The pressure that gives TiSnSeO2 (Pmm2) a chosen density

Here, PBEsol calculations in VASP locate the pressure that gives TiSnSeO2 (Pmm2) a density of 6.29 g/cm³ to within 0.07 g/cm³. Runs are possible at 0, 5, 10, 15 and 20 GPa only.

A first run at 0 GPa returns 5.36 g/cm³.

The current value is too low. It is known that pressure raises the density. This points the search to 5 GPa, and the run there gives 5.99 g/cm³.

The step went the right way and stopped short, so the run at 15 GPa, further along, follows and gives 6.53 g/cm³.

A straight line through the two latest results meets the target near 10.6 GPa. The closest available setting is 10 GPa, which gives 6.30 g/cm³.

With this result inside the tolerance, the search concludes after four runs.

All runs appear below in the sequence in which they were carried out.

| pressure (GPa) | density (g/cm³) |
|---|---|
| 0 | 5.36 |
| 5 | 5.99 |
| 15 | 6.53 |
| 10 | 6.30 |